The search covers 10 crystals that contain carbon. Target: an elastic constant C11 of 381.5 GPa, tolerance 20.0 GPa. Each candidate is calculated separately with PET-OMAD-S in UPET 0.3.1.

For each candidate, volume per atom is already available from earlier calculations:

\begin{tabular}{lrr}
\hline
candidate & structure & volume per atom (Å³) \\
\hline
VWAsC & R3m & 12.5 \\
Cs2PdC2 & P-3m1 & 28.2 \\
Sc2CS & P3m1 & 19.5 \\
Cs2PtC2 & P-3m1 & 28.0 \\
Mo2Si5C7 & R3m & 11.0 \\
Nb4CN2 & I4/mmm & 11.9 \\
Ta2V2CN3 & P-6m2 & 9.7 \\
TaV5CN5 & P3m1 & 8.9 \\
VSiC2 & P6\_3mc & 10.9 \\
HfTiWC & P-6m2 & 14.7 \\
\hline
\end{tabular}

For crystals that contain carbon, earlier results show that those with a larger volume per atom mostly have a lower elastic constant C11. The next candidate is chosen on this basis.

First run: Cs2PdC2, giving 31.6 GPa. Since the value falls short of the target, HfTiWC is chosen next for its smaller volume per atom of 14.7 Å³. Result: 144.7 GPa. To raise the value, a crystal with a smaller volume per atom is taken: TaV5CN5, at 8.9 Å³. Its result is 464.2 GPa. From a straight line through the two latest results, the target corresponds to a volume per atom of about 10.4 Å³. The next candidate is VSiC2, at 10.9 Å³, with a result of 374.1 GPa. The target of 381.5 GPa is met by this crystal, and the search stops here.